The volume per atom of ZnCdCu4Sn2S8 (C2) depends on the biaxial strain in the (001) plane. Runs with r2SCAN in VASP are used to find where it comes to 20.28 Å³, within 0.05 Å³. Runs can only be done at -2, -1, 0, +1 and +2 %. Nothing in between is available.

A first run at +2 % gives a value of 20.99 Å³. So far the result is too high. It is known that stretching a crystal usually gives it more volume. This points to +1 % as the next setting, and it gives 20.74 Å³. From a linear estimate through the last two points, the target lies near -0.8 %. The closest available setting, -1 %, yields 20.27 Å³. This meets the tolerance, which ends the search after three runs.